### Finding the biaxial strain in the (001) plane that gives ZnS (rock salt) a set Fermi velocity

For ZnS (rock salt), we search for the biaxial strain in the (001) plane that brings the Fermi velocity to 4.04 ×10⁵ m/s. A result within 0.02 ×10⁵ m/s counts as a match. The method is PBEsol, and the program is VASP. The runs are limited to -2.4, -1.6, -0.8 and 0 %.

The first result, at 0 %, is 3.67 ×10⁵ m/s. The search started at one end of the range, and the result was too low. That leaves only the settings on one side. I chose −0.8 % for the next run. The result was 3.69 ×10⁵ m/s. The last change was in the right direction. It was not enough, so we go on to −1.6 %. This gives 3.79 ×10⁵ m/s. The last step helped, but it was too small. The next run is at −2.4 %, further on. It gives 4.03 ×10⁵ m/s. This is within the tolerance of the target, so the search ends.